# Share of W replaced by Co required for a target lattice parameter a in W (bcc)

To find the share of W replaced by Co giving W (bcc) a lattice parameter a of 3.1497 Å (tolerance 0.0020 Å), a series of EAM calculations was run in LAMMPS 22 Jul 2025. Calculations are available only at the following settings: 0, 3.12, 6.25 and 12.5 %.

The search starts at 3.12 %, with a result of 3.1604 Å.

Too high. With a single point the direction is undetermined, so 6.25 % is tried next and gives 3.1548 Å.

The last step went in the right direction but not far enough, so the next run is at 12.5 %. It gives 3.1452 Å.

No setting satisfies the tolerance. The neighbouring settings 6.25 % and 12.5 % bracket the target of 3.1497 Å, and of these 12.5 % comes closest, with 3.1452 Å. Interpolating linearly between them places 3.1497 Å at about 9.6 %.

All runs are summarised below in the order of execution.

| share replaced (%) | a (Å) |
|---|---|
| 3.12 | 3.1604 |
| 6.25 | 3.1548 |
| 12.5 | 3.1452 |